Identifying a crystal with a specified substitution energy among selenium-doped crystals that contain chlorine

Among 12 selenium-doped crystals that contain chlorine, we searched for one with a substitution energy of 3.49 eV to within 0.05 eV. Each candidate was calculated in turn with PET-OMat-S+D3(BJ) as implemented in UPET 0.3.1.

For each candidate, the change in volume per atom has been calculated previously. The values are collected below.

<table>
<tr><th>candidate</th><th>crystal structure</th><th>defect</th><th>change in volume (%)</th></tr>
<tr><td>KCl</td><td>rock salt</td><td>Se-doped, cell of 32 atoms</td><td>1.65</td></tr>
<tr><td>Na4AgCl5</td><td>Immm</td><td>Se-doped, cell of 30 atoms</td><td>1.24</td></tr>
<tr><td>Rb2AgMoCl6</td><td>Fm-3m</td><td>Se-doped, cell of 30 atoms</td><td>0.40</td></tr>
<tr><td>CaCl2</td><td>Pnnm</td><td>Se-doped, cell of 24 atoms</td><td>0.88</td></tr>
<tr><td>HfCl4</td><td>P2/c</td><td>Se-doped, cell of 30 atoms</td><td>0.65</td></tr>
<tr><td>Na2HCl</td><td>R-3m</td><td>Se-doped, −0.8% biaxial strain in the (0001) plane, cell of 28 atoms</td><td>−0.09</td></tr>
<tr><td>CsICl2</td><td>R-3m</td><td>Se-doped, cell of 32 atoms</td><td>−1.04</td></tr>
<tr><td>BeCl2</td><td>Ibam</td><td>Se-doped, cell of 30 atoms</td><td>0.99</td></tr>
<tr><td>Ba2Zr6BCl17</td><td>I4/m</td><td>Se-doped, cell of 26 atoms</td><td>0.70</td></tr>
<tr><td>Rb3BrCl2</td><td>P-6m2</td><td>Se-doped, cell of 24 atoms</td><td>0.21</td></tr>
<tr><td>Ti2BrN2Cl</td><td>R3m</td><td>Se-doped, cell of 24 atoms</td><td>0.12</td></tr>
<tr><td>Cs2YAgCl6</td><td>Fm-3m</td><td>Se-doped, cell of 30 atoms</td><td>0.86</td></tr>
</table>

The search is guided by a trend seen in earlier results for selenium-doped crystals that contain chlorine. In these, a larger change in volume per atom is mostly accompanied by a higher substitution energy.

The first calculation, for Se-doped Ti2BrN2Cl, gave 2.11 eV. The last result fell short of the target. We therefore moved to a larger change in volume per atom and calculated Se-doped KCl (1.65 %), obtaining 3.47 eV. It is therefore the crystal that was looked for. The search required two runs.